## Searching films with (010) faces that contain oxygen for a target minimum direct gap

Which of 9 films with (010) faces that contain oxygen has a minimum direct gap of 3.3 eV, within 0.1 eV? The minimum direct gap is calculated with PBEsol in Quantum ESPRESSO 7.5 for one candidate at a time. For each candidate, the mean nearest-neighbour distance is known from earlier calculations and is given below.

| candidate | crystal structure | film | mean nearest-neighbour distance (Å) |
|---|---|---|---|
| Si2N2O(010) | Cmc2_1 | 11.0 Å | 1.6544 |
| AlInCu2O4(010) | C2/m | 7.6 Å | 1.8638 |
| LaYSc2O6(010) | Cm | 3.5 Å | 2.0142 |
| LaBO3(010) | Pnma | 7.6 Å | 1.5680 |
| Ba2TaBiO6(010) | C2/m | 9.0 Å | 2.1320 |
| Y2Si2O7(010) | P2_1/c | 16.2 Å | 1.7384 |
| Li5AlO4(010) | Pmmn | 12.8 Å | 1.8324 |
| AgBiO2(010) | C2/m | 7.1 Å | 2.0554 |
| Au2O3(010) | Fdd2 | 9.6 Å | 1.9735 |

For films with (010) faces that contain oxygen, earlier results indicate that the mean nearest-neighbour distance and the minimum direct gap mostly move in opposite directions: a larger mean nearest-neighbour distance tends to accompany a smaller value of minimum direct gap. The choice of candidates follows this.

Starting with LaBO3(010), the minimum direct gap is found to be 3.5 eV. This result is too high, so the next candidate has a larger mean nearest-neighbour distance: Si2N2O(010), with 1.6544 Å. It gives 3.3 eV. This is the crystal that was looked for, and the search ends.